Using GPAW 26.7.0 with HSE06@PBE, we looked for the pressure at which NaZnCO3F (P-6m2) attains a band gap of 4.251 eV, accepting results within 0.020 eV. We used structures that had previously been relaxed with r2SCAN. Runs are available at 0, 2, 4 and 6 GPa and at no other settings.

Our first calculation was done at 0 GPa. It yields 3.886 eV.

Because the first run was already at a limit of the range and came out too low, the remaining choices all fall on one side. 2 GPa was next in line and produced 4.014 eV.

The linear estimate based on the last two runs is about 5.7 GPa. Running at 6 GPa, the nearest setting on offer, gives 4.239 eV.

This is close enough to 4.251 eV to satisfy the tolerance, and the search stops at this point.